# Pb2TeSe (P4/mmm): share of Se replaced by S required for a given lattice parameter a

Task: find the share of Se replaced by S at which the lattice parameter a of Pb2TeSe (P4/mmm) reaches 4.4528 Å, within 0.0030 Å. Calculations use PET-MAD-S 1.6 in UPET. Only 0, 25, 50, 75 and 100 % are available as settings for the runs.

A first run at 25 % gives a value of 4.4947 Å.

Since the value is too high and one run does not show the trend, the next run is at 50 %. Result: 4.4780 Å.

The change was in the right direction but too small, so 75 % is run next and gives 4.4606 Å.

The last step went the right way but not far enough. The next run, at 100 %, gives 4.4445 Å.

The target of 4.4528 Å lies between the results for 75 % and 100 %, which are neighbouring settings, but neither result falls within tolerance. The closest is 75 %, at 4.4606 Å. Linear interpolation between the two reaches the target at about 87 %. The search ends without a matching setting.